This entry seeks, among 9 crystals of four elements, one with a band gap of 1.6 eV, within 0.1 eV. The band gap is calculated for one candidate at a time with HSE06@PBE in GPAW. Structural relaxation preceded these calculations and was done with PBE. For every candidate the mean atomic mass is already available:

| candidate | structure | mean atomic mass (u) |
|---|---|---|
| Li3AgBrCl3 | I4mm | 39.4 |
| Cd3BrCl3F2 | Fmm2 | 62.4 |
| CaZn2TeS2 | Imm2 | 60.4 |
| ZnCd4HgS6 | Cm | 75.7 |
| MgHgTeSe | R3m | 107.9 |
| MgSnSeS | R3m | 63.5 |
| YAl2GaN4 | P3m1 | 33.6 |
| ZnCd3Se2S2 | Cm | 78.1 |
| Mg2Zn2SeS3 | Pm | 44.3 |

Earlier results for crystals of four elements show that those with a higher mean atomic mass mostly have a smaller band gap. This guides the choice among the candidates.

Starting with Mg2Zn2SeS3 gives 2.9 eV. Too high a value calls for a higher mean atomic mass. The candidate ZnCd4HgS6, with 75.7 u, is calculated next and gives 1.7 eV. With this result, the crystal sought has been found, and the search stops after two runs.